Calculations with PBEsol in VASP 6.6.1 are used to find the pressure at which the longitudinal speed of sound of CaSe (rock salt) comes to 5.135 km/s, within 0.020 km/s. Runs are possible at 0, 1, 2 and 4 GPa, and not at any setting in between.

A first run is made at 0 GPa. It gives 5.019 km/s.
The first run used a setting at one end of the available range, and its result was too low. Only settings on one side of it remain, so the next run uses 1 GPa, which gives 5.123 km/s.
The result lies within the tolerance, and the search stops here.